### Finding a crystal with a set shear modulus among crystals of space group P6_3/m

Among 10 crystals of space group P6_3/m, the aim was a shear modulus of 66 GPa to within 2 GPa. Each candidate was calculated in turn with PBEsol in the unnamed code.

From earlier calculations, the candidates had the following values of volume per atom:

```json
[
  {"candidate": "Sn3P4", "volume per atom (Å³)": 28.789},
  {"candidate": "Nb3Te4", "volume per atom (Å³)": 25.257},
  {"candidate": "Si3N4", "volume per atom (Å³)": 10.467},
  {"candidate": "Ti4Al3", "volume per atom (Å³)": 15.960},
  {"candidate": "Sn3N4", "volume per atom (Å³)": 16.577},
  {"candidate": "Nb3S4", "volume per atom (Å³)": 18.814},
  {"candidate": "Nb3Se4", "volume per atom (Å³)": 21.175},
  {"candidate": "BaMo3Te3", "volume per atom (Å³)": 25.056},
  {"candidate": "Si3As3N", "volume per atom (Å³)": 20.128},
  {"candidate": "Ge3N4", "volume per atom (Å³)": 12.386}
]
```

In earlier results for crystals of space group P6_3/m, the shear modulus was mostly lower when the volume per atom was larger. The candidates were chosen with this in mind.

For the first candidate, Nb3Se4, the shear modulus came out as 50 GPa. The result was below the target, so Nb3S4 came next, at a smaller volume per atom of 18.814 Å³. It gave 55 GPa. The linear estimate pointed to a volume per atom of about 13.620 Å³. Among the remaining candidates, Ge3N4 was nearest with 12.386 Å³, and it gave 80 GPa. A linear estimate from the last two results gave a volume per atom of about 15.986 Å³. The closest remaining candidate was Ti4Al3 (15.960 Å³), which gave 67 GPa. This crystal was the one sought, which ended the search.